Out of 13 crystals of space group Pm, we look for a crystal whose shear modulus comes to 79.84 GPa, allowing 2.00 GPa. Its shear modulus is computed candidate by candidate with SevenNet-l3i5 in SevenNet.

From earlier calculations, we know the volume per atom of each candidate. The values are collected in the table below.

| candidate | volume per atom (Å³) |
|---|---|
| Mg2ZnCdO4 | 13.39 |
| NiCu8Ag6Pt | 14.47 |
| Al5GaSbAs5 | 24.82 |
| Na2TaNbO6 | 12.86 |
| Li4TaNb3Ge4O20 | 12.78 |
| Fe2TeS3 | 15.49 |
| Hf2Ti2Si3Ge | 16.49 |
| MgZnCdCuO4 | 13.32 |
| Ge3SnTe2Se2 | 27.47 |
| In2AsP | 28.03 |
| Zn6Be2TeSeS6 | 20.39 |
| Si8Ge3C5 | 13.95 |
| YSc6AlN8 | 11.65 |

The choice of candidates is guided by what earlier results show for crystals of space group Pm, namely that those with a larger volume per atom mostly have a lower shear modulus.

For the first candidate, Si8Ge3C5, the shear modulus is found to be 51.58 GPa. That result is too low, so a crystal with a smaller volume per atom comes next: YSc6AlN8, whose volume per atom is 11.65 Å³. It gives 80.71 GPa. This crystal is therefore the one the search was looking for.